**Tuning the minimum direct gap of AlInO3 (R3c) by biaxial strain in the (0001) plane**

The target is a minimum direct gap of 2.46 eV for AlInO3 (R3c), with an accepted deviation of 0.01 eV. The required biaxial strain in the (0001) plane is found from a series of PBEsol calculations in VASP 6.6.1. Calculations can be performed only at -1.6, -0.8, 0, +0.8 and +1.6 %.

A first calculation at +1.6 % yields 2.24 eV. The first run was made at the extreme setting of the range, and the value obtained there was too low. Only settings on one side remain, so 0 % is run next. It gives 2.40 eV. The last two runs are joined by a straight line, which meets the target at roughly -0.60 %. A run at -0.8 %, the nearest available setting, yields 2.46 eV. This is within the tolerance around the target of 2.46 eV, and the search is ended after three runs.